# Looking through films with (110) faces for the target electron affinity

This search covers 13 films with (110) faces. The aim is an electron affinity of 2.8 eV, within 0.2 eV, calculated with PBEsol in GPAW 26.7.0, one crystal after another.

The band gaps of the candidates come from earlier calculations and are listed below.

| candidate | crystal structure | film | band gap (eV) |
|---|---|---|---|
| CsF(110) | rock salt | 4.3 Å | 4.5 |
| GaCuTe2(110) | I-42d | 8.5 Å | 0.8 |
| Si2Ge(110) | C2/m | 11.1 Å, H-capped | 1.1 |
| Ag3IBr2(110) | I4/mmm | 11.6 Å | 0.9 |
| CsKMnH6(110) | F-43m | 6.0 Å | 2.3 |
| GaP(110) | zinc blende | 5.8 Å | 0.3 |
| CsYHgSe3(110) | Cmcm | 8.1 Å | 2.2 |
| CdTe(110) | zinc blende | 13.9 Å | 1.2 |
| AlAgS2(110) | I-42d | 4.0 Å | 2.7 |
| CdO(110) | zinc blende | 10.8 Å | 0.4 |
| CaV2O6(110) | C2/m | 6.8 Å | 2.9 |
| SrSe(110) | rock salt | 11.0 Å | 1.6 |
| CsBr(110) | CsCl type | 12.0 Å | 4.0 |

For films with (110) faces, earlier results link a larger band gap to a smaller electron affinity in most cases. That guides which candidate comes next.

1. First candidate: CdTe(110). Its electron affinity comes out at 4.0 eV.
2. That is too high, so we move to a crystal with a larger band gap: CsKMnH6(110), at 2.3 eV. It gives 2.7 eV.

This is the crystal we want, and the search ends.